**Finding the biaxial strain in the (0001) plane that gives Li3Ni3AgO8 (R-3m) a chosen density**

This section describes a search for the biaxial strain in the (0001) plane that brings the density of Li3Ni3AgO8 (R-3m) to 5.08 g/cm³, within a tolerance of 0.01 g/cm³. All runs used PBEsol in VASP. Only the settings 0, +1, +2 and +3 % are accessible in these calculations.

Starting at 0 %, we obtain 5.15 g/cm³. Our value is too high. We know that stretching a crystal usually lowers its density, so the next setting to try is +2 %, and it yields 5.03 g/cm³.

The linear estimate based on the last two runs is about +1.2 %. At +1 %, the nearest setting available, the result is 5.08 g/cm³. This value is close enough to the target of 5.08 g/cm³, and no further runs are needed.

All of the runs described in this section are summarized below, in the sequence in which they were performed.

```
strain (%)	density (g/cm³)
0	5.15
2	5.03
1	5.08
```